This search looks for the biaxial strain in the (0001) plane that brings the density of ScBi2SbTe6 (R3m) to 6.942 g/cm³, to within 0.010 g/cm³, using PBE+D3(BJ) calculations in VASP. The set of permitted settings is limited to -1.2, 0, +1.2 and +2.4 %.

Starting at 0 %, the run returns 7.034 g/cm³. The current value is too high. Since stretching a crystal usually lowers its density, the next run uses +2.4 %, which gives 6.868 g/cm³. The last two runs define a straight line that meets the target at about +1.3 %. The nearest possible setting, +1.2 %, yields 6.949 g/cm³. That lies within the tolerance, which ends the search.